For NaI (rock salt), the aim is a band gap of 4.03 eV, within 0.02 eV, and the quantity to be varied is the share of I replaced by Br. The calculations were carried out at the PBEsol level in GPAW. Calculations are, however, available only at 0, 25, 50, 75 and 100 %, so the answer must be drawn from these settings alone.

Starting at 75 %, one obtains 3.86 eV. The result lies below the target, but one run cannot indicate the direction to move. A second run at 25 % gives 3.64 eV.

The last step went the wrong way, so the next run is at 100 %, on the other side. It gives 4.03 eV. This falls within the tolerance, and the search concludes after three runs.